The lattice parameter a of crystals with the Heusler structure that contain tin: a search for a target value

We have 15 crystals with the Heusler structure that contain tin. We want one with a lattice parameter a of 6.492 Å, give or take 0.030 Å. Each candidate is calculated in turn, using MACE-MPA-0 in MACE 0.3.16. We already know the mean atomic mass for every candidate. Here it is:

```
candidate  mean atomic mass (u)
LaAu2Sn                     163
MnAg2Sn                      97
Ni2RuSn                      84
ZrCo2Sn                      82
MnNi2Sn                      73
MgNi2Sn                      65
LiCo2Sn                      61
AuPd2Sn                     132
AgPd2Sn                     110
MnRh2Sn                      95
LiNi2Sn                      61
LiPdSn2                      88
MnAu2Sn                     142
Ag2AuSn                     133
FeRu2Sn                      94
```

We can use a trend seen in crystals with the Heusler structure that contain tin. Those with a higher mean atomic mass mostly have a larger lattice parameter a. Our first calculation is for Ag2AuSn. It gives 6.790 Å. Above the target, so the next candidate should have a lower mean atomic mass. AgPd2Sn, at 110 u, gives 6.513 Å. This crystal is the one we were looking for.